# Searching crystals of two elements for a given volume per atom

The goal: among 15 crystals of two elements, find a volume per atom of 33.8 Å³. Within 1.0 Å³ is fine. The volume per atom comes from PBE, run in VASP, candidate by candidate. First, the mean atomic mass. We already have it for all of them:

<table>
<tr><th>candidate</th><th>mean atomic mass (u)</th></tr>
<tr><td>Zn4S (Im-3m)</td><td>58.7</td></tr>
<tr><td>HgW (rock salt)</td><td>192.2</td></tr>
<tr><td>Li2H (P1)</td><td>5.0</td></tr>
<tr><td>Be6S (Fm-3m)</td><td>12.3</td></tr>
<tr><td>MoS (CsCl type)</td><td>64.0</td></tr>
<tr><td>CsCu6 (Pm-3m)</td><td>73.5</td></tr>
<tr><td>Y4Pb3 (Pm-3m)</td><td>139.6</td></tr>
<tr><td>AlO (P6_3/mmc)</td><td>21.5</td></tr>
<tr><td>BaAl3 (Cu3Au type)</td><td>54.6</td></tr>
<tr><td>Al2Tl (Pmmm)</td><td>86.1</td></tr>
<tr><td>Zn3O (Pm-3n)</td><td>53.0</td></tr>
<tr><td>SnS4 (P-43m)</td><td>49.4</td></tr>
<tr><td>NiH3 (Cu3Au type)</td><td>15.4</td></tr>
<tr><td>Si2B3 (Pmmm)</td><td>17.7</td></tr>
<tr><td>NbC4 (I4/mmm)</td><td>28.2</td></tr>
</table>

We look at earlier results for crystals of two elements. Those with a higher mean atomic mass mostly show a larger volume per atom. So we choose with that in mind.

1. We start with Zn3O. Its volume per atom comes out at 13.7 Å³.
2. Below target. Next is Y4Pb3, whose mean atomic mass is higher, at 139.6 u. We get 34.2 Å³.

That matches 33.8 Å³. This is the one. It took two runs.